I looked for a crystal among 9 crystals of the Cu3Au type with a density of 8.45 g/cm³ within 0.30 g/cm³, calculating one candidate at a time with PBE in the unnamed code.

The mean atomic mass of each candidate is already known and is listed below.

| candidate | mean atomic mass (u) |
|---|---|
| K3Sc | 41 |
| Y3W | 113 |
| SiAs3 | 63 |
| Be3Hg | 57 |
| K3Ge | 47 |
| PbSb3 | 143 |
| Ga3S | 60 |
| BiSb3 | 144 |
| KAl3 | 30 |

Earlier results for crystals of the Cu3Au type show that those with a higher mean atomic mass mostly have a higher density. I used this to choose the candidates.

1. The first candidate is Ga3S, with a density of 5.00 g/cm³.
2. Below the target. Y3W has a higher mean atomic mass, 113 u, and gives 7.24 g/cm³.
3. The last two results give a linear estimate of about 142 u for the mean atomic mass. Among the remaining candidates, PbSb3 is nearest at 143 u. It gives 8.20 g/cm³.

So this crystal is the one that was wanted, and no further candidates need to be checked.